## Finding a crystal with a given Young's modulus among crystals that contain indium

Here is a search problem. Which of these 10 crystals that contain indium has a Young's modulus of 56 GPa to within 1 GPa? We answer it with UPET 0.3.1 at the PET-OMAD-S level, one candidate after another. From earlier calculations we already know the mean nearest-neighbour distance of every candidate:

```
candidate           mean nearest-neighbour distance (Å)
In2BSb3 (I-4m2)                                   2.586
In5Sb4P (R3m)                                     2.734
YScInN3 (Cmmm)                                    2.251
InAg6Si (P4/mmm)                                  2.837
AlIn6Sb7 (I-4m2)                                  2.790
Ga3In3Sb2AsP3 (Cm)                                2.482
KInBr2 (P-3m1)                                    3.267
Al2InBSb4 (Pmm2)                                  2.496
Ga3InSb2As2 (Pm)                                  2.528
Al2GaInS6 (Cm)                                    2.311
```

For crystals that contain indium, earlier results show the mean nearest-neighbour distance and the Young's modulus mostly moving in opposite directions, so a larger mean nearest-neighbour distance suggests a lower Young's modulus. That guides our choice.

Our first calculation is for YScInN3, and it gives a Young's modulus of 268 GPa. That's above the target. Next is KInBr2, whose mean nearest-neighbour distance is larger at 3.267 Å, and it gives 15 GPa. Being below the target, the result points to a smaller mean nearest-neighbour distance. For AlIn6Sb7 (mean nearest-neighbour distance 2.790 Å), the calculation gave 56 GPa. So this crystal is the one we were looking for.